To find which of 15 crystals of space group P4/mmm that contain oxygen reaches a density of states near the Fermi level of 0.27 states/eV per atom (within 0.02 states/eV per atom), candidates were run one by one with PBE+U in GPAW 26.7.0. All geometries come from an earlier relaxation with PBEsol. The mean atomic mass of every candidate is already known and is listed below.

```
candidate,mean atomic mass (u)
Sr2VFeO6,37.80
La2TiFeO6,47.75
La2AlRuO6,50.19
V2GaAgO6,37.55
Ba2TaFeO6,60.74
SrNiCO2,38.06
NbFePb2O6,65.91
SrGaCO2,40.27
La2VCoO6,48.37
SrCoCO2,38.11
ZrCo2PbO6,51.23
V2InAgO6,42.06
Ba2NbFeO6,51.94
CdCoO3,43.87
La2AlFeO6,45.66
```

Within crystals of space group P4/mmm that contain oxygen, the mean atomic mass and the density of states near the Fermi level have tended to move in opposite directions: those with a higher mean atomic mass mostly have a lower density of states near the Fermi level. This informs the choice.

Starting with La2AlFeO6 gives a density of states near the Fermi level of 0.03 states/eV per atom. Since the result falls short, V2GaAgO6 is chosen for its lower mean atomic mass of 37.55 u. Result: 0.28 states/eV per atom. That matches the target of 0.27 states/eV per atom, and the search ends after two runs.